At which biaxial strain in the (110) plane does the density of BeO (P4_2/mnm) come to 2.684 g/cm³, within 0.010 g/cm³? This is determined below with optPBE-vdW in VASP. The settings considered here are restricted to 0, +1.5, +3 and +4.5 %.

At +4.5 %, a value of 2.648 g/cm³ is obtained.

It is known that stretching a crystal usually lowers its density. With the current value too low, the calculation was therefore repeated at +3 %, which yielded 2.706 g/cm³.

The results for +3 % and +4.5 % lie on either side of 2.684 g/cm³, and no other settings are available between them. Since both miss the tolerance, the search is concluded without success. The closer result, 2.706 g/cm³, belongs to +3 %, and a linear estimate places the target near +3.6 %.